At which pressure does the volume per atom of Cd3Te2Se (P3m1) reach 31.8 Å³, within 0.2 Å³? Bond-order calculations in LAMMPS answer this. Calculations are available only at the following settings: 0, 1.5, 3, 4.5 and 6 GPa.

The first run, at 3 GPa, gives 29.6 Å³.

The value so far is too low. Since pressure lowers the volume per atom, the next run uses 0 GPa, which gives 31.7 Å³. The value falls inside the tolerance around the target, 31.8 Å³, and the search ends.